Selection of a crystal with a target elastic constant C44 from crystals of space group P3m1

Which of 12 crystals of space group P3m1 has an elastic constant C44 of 35.39 GPa, within 1.00 GPa? The candidates are calculated one by one with EAM in LAMMPS 22 Jul 2025. Earlier calculations provide the mean nearest-neighbour distance for each candidate, as given in the following table.

```
candidate  mean nearest-neighbour distance (Å)
Fe3Ni2Pt                                  2.44
Fe2Co5Pd3                                 2.53
Co5Ni4Pt                                  2.49
FeCo3Pt2                                  2.53
AlCuPt2                                   2.65
NiPdPt                                    2.60
Co2Ni3Pd                                  2.50
TiAlCu                                    2.72
Cu3AgPt2                                  2.59
Fe3NiPdPt                                 2.44
CoCu5Ag2                                  2.58
AlNiCu2                                   2.55
```

Within crystals of space group P3m1, earlier results show a lower elastic constant C44 mostly accompanying a larger mean nearest-neighbour distance, which guides the selection.

For Co5Ni4Pt, the first candidate, the calculated elastic constant C44 is 59.03 GPa. This is too high, so a crystal with a larger mean nearest-neighbour distance is taken next: AlCuPt2, whose mean nearest-neighbour distance is 2.65 Å. It gives 36.84 GPa. With the value too high, TiAlCu is chosen next for its larger mean nearest-neighbour distance of 2.72 Å. Its result is 28.69 GPa. The search ends here without a match. Taken together with the guiding rule, the results so far place the mean nearest-neighbour distance of the wanted crystal between 2.65 Å and 2.72 Å, yet none of the untried candidates falls in this interval. The closest result, obtained after three runs, was that of AlCuPt2, at 36.84 GPa.